At what pressure does Sn6SeS5 (Amm2) have a lattice parameter b of 4.02 Å, to within 0.01 Å? I find out with calculations in GPAW 26.7.0, using PBEsol. For this question I am restricted to runs at 0, 0.5, 1 and 2 GPa.

At 0 GPa the result is 4.06 Å.

I next try 1 GPa, because the current value is too high and pressure usually shortens the lattice parameters. The run gives 4.04 Å.

From the last two runs, a straight line points to about 2.00 GPa. At 2 GPa, the nearest available setting, the result is 4.02 Å.

This is within the tolerance, so I stop here.

For reference, here are all the runs described so far, in the order they were made.

| pressure (GPa) | b (Å) |
|---|---|
| 0 | 4.06 |
| 1 | 4.04 |
| 2 | 4.02 |